Our task is to find, among 16 films that contain tin, a crystal with a work function of 4.492 eV, within 0.020 eV. Each candidate gets its own PBEsol calculation in VASP. Here is the mean nearest-neighbour distance for each candidate, taken from earlier calculations.

```
candidate         crystal structure                     film  mean nearest-neighbour distance (Å)
BaSn3(0001)                P6_3/mmc                    8.1 Å                                3.179
HfTa2Si4Sn2(001)                  –  13 Å, Sn at the surface                                2.605
AgAu2Sn(11-20)                P-6m2                    8.4 Å                                2.728
Cu2SnBi(11-20)                P-6m2                    8.5 Å                                2.596
Tl2SnPbTe4(100)                   –   7 Å, Tl at the surface                                3.048
AuPdSn8(010)                   C222                    5.8 Å                                2.754
Au2SnTe3(100)                  Imm2                    6.8 Å                                2.686
Ni2CuSn(010)                   Ama2                    9.2 Å                                2.484
AuSn(110)                         –  15 Å, Au at the surface                                2.949
Sn3Pb2Sb5(100)                    –  15 Å, Pb at the surface                                3.021
GeSn3(001)                     C2/c                    7.9 Å                                2.888
In2AuSn2(010)                  Fmm2                    9.7 Å                                2.991
Ni4Au2SnBi(110)                   –   9 Å, Bi at the surface                                2.575
InAg2Sn(010)                      –  10 Å, In at the surface                                2.866
Ni3Ag2Sn2(001)                 C2/m                   10.0 Å                                2.507
SnAs(001)                 rock salt                   14.3 Å                                2.783
```

We lean on a trend from earlier results. In films that contain tin, the ones with a larger mean nearest-neighbour distance mostly show a smaller work function, and that tells us where to look.

1. Our first calculation, for Ni2CuSn(010), gives a work function of 4.602 eV.
2. The result is above the target, so we go for a larger mean nearest-neighbour distance. With Ni4Au2SnBi(110), at 2.575 Å, we get 4.478 eV.

That matches what we want, so this crystal is our answer.